### A search among crystals that contain indium for a chosen volume per atom

The task is to identify, from 13 crystals that contain indium, a crystal whose volume per atom equals 23.865 Å³ within 0.700 Å³. I proceed candidate by candidate, calculating the volume per atom with LDA in CP2K. The table below gives the mean atomic mass of every candidate, which was known before the search began.

```
candidate     structure  mean atomic mass (u)
InAlN2              R3m                    42
YSc2In2N5          Imm2                    48
AlIn3N4            R-3m                    53
AlIn4P5             R3m                    64
GaInSe2            P3m1                    86
AlGaIn2P4         P-4m2                    56
ScAlGaInN4           Pm                    39
YSc6InN8           C2/m                    37
AlIn3Sb3N           R3m                    94
Ga3In5Te3Se5         Cm                    98
In3BN4             P3m1                    51
InBiSb2Te6          R3m                   133
La3InO            Pm-3m                   110
```

My choice is guided by earlier results for crystals that contain indium, in which those with a higher mean atomic mass mostly also show a larger volume per atom.

1. The search starts with La3InO. Its volume per atom is 25.016 Å³.
2. As the value is too high, I went on to Ga3In5Te3Se5, whose mean atomic mass of 98 u is lower. The calculation gives 28.744 Å³.
3. Contrary to expectation, Ga3In5Te3Se5 moves the result away from the target. The mean atomic mass is thus only a partial guide, but I keep to the search. Since the value exceeds the target, the next candidate should have a lower mean atomic mass. I chose GaInSe2 (86 u) and obtained 25.862 Å³.
4. Too high. The next choice is therefore AlIn4P5, with a lower mean atomic mass of 64 u. Its result is 23.872 Å³.

This crystal is the one sought, and four runs were enough to find it.